The aim is to find the biaxial strain in the (001) plane at which the mean nearest-neighbour distance of Cu6MoSnS8 (Pm) reaches 2.262 Å, to within 0.001 Å. This is determined from calculations with PBEsol in GPAW. Runs can be carried out at -1, -0.5, 0, +0.5 and +1 %, and nowhere in between.

At +1 %, the first calculation gives 2.272 Å. At this stage the result is too high. It is known that stretching a crystal usually moves its atoms apart, so the search moved to 0 %, which gave 2.266 Å.

On a linear estimate from the two latest runs, the target lies near -0.67 %. The nearest setting is -0.5 %, giving 2.262 Å. That is close enough to the target of 2.262 Å, and the search stops after three runs.